We search 10 crystals that contain yttrium for a maximum zone-centre phonon frequency without LO shift of 642.90 cm⁻¹, allowing 4.00 cm⁻¹ either way. One candidate at a time, the maximum zone-centre phonon frequency without LO shift is calculated with PET-OMAD-S+D3(BJ) in UPET.

For each candidate, the bulk modulus is already known from earlier calculations. The values are collected in the following table.

```
candidate  structure  bulk modulus (GPa)
YSc2GaN4        Cmmm              201.45
YScInN3         Imm2              184.56
YSc2In2N5        R3m              186.85
Y2Sc2AlN5        R3m              196.12
YSc2AlN4        Cmmm              209.57
YInN2           R-3m              171.67
YSc2N3         P-3m1              197.91
YSc2InN4        Cmmm              193.90
YBi2SbS6          Cm               43.30
YSc2N3        I4/mmm              192.47
```

Among crystals that contain yttrium, a higher bulk modulus usually goes with a higher maximum zone-centre phonon frequency without LO shift, according to earlier results. This helps us decide which candidate to try next.

We begin with YSc2In2N5, which gives 633.38 cm⁻¹.

The result is below the target. We therefore move to a higher bulk modulus and try YSc2N3 (I4/mmm) (192.47 GPa), which gives 617.25 cm⁻¹.

With YSc2N3 (I4/mmm) we ended up further from the target, contrary to the rule of thumb. Clearly bulk modulus does not decide everything, and we continue. We are too low, which points to a crystal with a higher bulk modulus. With 201.45 GPa, YSc2GaN4 fits, and it gives 644.87 cm⁻¹.

This is the crystal that meets the target, found after three runs.